## Finding the pressure that gives InBN2 (R3) a chosen volume per atom

Here the pressure serves as the setting to be tuned. The goal is a volume per atom of 11.498 Å³ for InBN2 (R3), within 0.100 Å³, as calculated with PBE+D3(BJ) in VASP. Runs could be carried out at 0, 2.5, 5 and 10 GPa and at no other setting.

At 0 GPa, the result is 12.416 Å³.

The last result was too high. The correction follows from the fact that pressure lowers the volume per atom. The next run was made at 2.5 GPa. This gave 12.002 Å³.

A linear estimate puts the target at roughly 5.5 GPa. The nearest setting, 5 GPa, gives 11.680 Å³.

The result moved toward the target without reaching it. A run further along, at 10 GPa, gives 11.176 Å³.

The target of 11.498 Å³ lies between the results for 5 GPa and 10 GPa. These two settings are neighbours among those available. Neither result lies within the tolerance. The closer of the two is 5 GPa, with 11.680 Å³. A straight line between the two results reaches the target at about 6.8 GPa.